Cd3Hg3Te5S (Pmmm) and the pressure needed for a target density

At which pressure does the density of Cd3Hg3Te5S (Pmmm) reach 8.650 g/cm³, within 0.040 g/cm³? Calculations with r2SCAN in the unnamed plane-wave code answer this. Only the settings 0, 1.5, 3 and 6 GPa are available for calculation.

Starting at 6 GPa, we get 9.008 g/cm³.

The current value is too high. It is known that pressure raises the density, so the search shifts to 3 GPa and finds 8.667 g/cm³. That meets the target of 8.650 g/cm³ within the tolerance, so no further runs are needed.